# Selection of films that contain titanium by density of states near the Fermi level

The search seeks, among 9 films that contain titanium, one with a density of states near the Fermi level of 0.58 states/eV per atom to within 0.03 states/eV per atom, calculating each candidate in turn with PBE in VASP 6.6.1.

For each candidate, the mean nearest-neighbour distance from earlier calculations is as follows.

```
candidate       crystal structure                    film  mean nearest-neighbour distance (Å)
Ti2NbN3(001)                 Immm                  18.3 Å                                2.106
Ti2AlC(10-10)            P6_3/mmc                  13.3 Å                                2.269
Zr2TiN3(10-10)              P-3m1                  11.0 Å                                2.121
HfTi3(110)                   Pmmm                   4.9 Å                                2.657
TiCu(110)                  P4/nmm                   6.6 Å                                2.559
TiVW2N2(100)                 Imm2                   4.2 Å                                2.088
ZrTiC2(11-20)                R-3m                   4.8 Å                                2.173
TiTaNbC3(010)                Imm2                   8.9 Å                                2.131
HfTiRe2(010)                    –  9 Å, Hf at the surface                                2.651
```

Among films that contain titanium, a larger mean nearest-neighbour distance has mostly gone with a higher density of states near the Fermi level in earlier results. The choice of candidates follows this rule. Calculation begins with TiCu(110), whose density of states near the Fermi level is 1.02 states/eV per atom. Too high, so the search turns to a smaller mean nearest-neighbour distance, choosing ZrTiC2(11-20) (2.173 Å), which gives 0.49 states/eV per atom. A straight line through the last two results puts the target at a mean nearest-neighbour distance of about 2.239 Å. Of those left, Ti2AlC(10-10) comes nearest (2.269 Å) and gives 0.59 states/eV per atom. This crystal is therefore the one sought, and the search ends.